Finding a crystal with a chosen minimum direct gap among crystals that contain molybdenum

Among 10 crystals that contain molybdenum, we search for one with a minimum direct gap of 1.2 eV within 0.1 eV, calculating each candidate separately with LDA in SIESTA 5.4.2. Before these calculations, the structures were relaxed with a different method, rVV10. For every candidate, the mean atomic mass is known beforehand, as shown below.

```
candidate  structure  mean atomic mass (u)
WMo3Se12          Pm                 88.71
WMo3O12           Pm                 41.48
WMoTe4          C2/m                131.70
WMo3S12           Pm                 53.53
WMo3Te8         Pmm2                124.37
WMo3Te8         Imm2                124.37
V2MoO8            Cm                 29.62
WMoO6         Pmc2_1                 46.97
WMoTe4          Pmmn                131.70
MoS2        P6_3/mmc                 53.36
```

The next candidate was chosen using a trend from earlier results for crystals that contain molybdenum: a higher mean atomic mass mostly goes with a smaller minimum direct gap.

1. The first candidate is WMo3Se12, and its minimum direct gap comes out as 0.3 eV.
2. Because this is too low, we move to a lower mean atomic mass and calculate V2MoO8, whose mean atomic mass is 29.62 u. This gives 1.2 eV.

The result matches the target of 1.2 eV within the tolerance, so this crystal is the one sought.